### Targeting a given transverse speed of sound within crystals with the cubic perovskite structure

The question is which of 8 crystals with the cubic perovskite structure has a transverse speed of sound of 3.697 km/s, within 0.100 km/s. The transverse speed of sound is calculated with rev-vdW-DF2 in CP2K, one candidate at a time.

Earlier calculations provide the mean nearest-neighbour distance of all candidates, as summarized below.

\begin{tabular}{lr}
\hline
candidate & mean nearest-neighbour distance (Å) \\
\hline
SrSnO3 & 2.2314 \\
SrZrO3 & 2.2572 \\
RbCdBr3 & 2.9897 \\
CsCdBr3 & 3.0091 \\
BaGeO3 & 2.1640 \\
SrTaO3 & 2.1817 \\
SrGeO3 & 2.0937 \\
CaGeO3 & 2.0518 \\
\hline
\end{tabular}

Among crystals with the cubic perovskite structure, a larger mean nearest-neighbour distance mostly goes with a lower transverse speed of sound, according to earlier results. The search uses this trend to pick the next candidate.

The first candidate is SrTaO3, with a transverse speed of sound of 3.319 km/s. With the result below the target, the search moves to a smaller mean nearest-neighbour distance and takes CaGeO3 (2.0518 Å), which gives 4.910 km/s. From a linear estimate, the target should correspond to a mean nearest-neighbour distance of about 2.1508 Å. Next is BaGeO3, whose mean nearest-neighbour distance of 2.1640 Å is nearest to that, giving 4.008 km/s. The results so far, read with the rule that directed the search, narrow the mean nearest-neighbour distance of the wanted crystal to the range from 2.1640 Å to 2.1817 Å. No candidate not yet computed falls within it, so the search ends here after three runs. The best approach to the target of 3.697 km/s was 4.008 km/s, obtained for BaGeO3.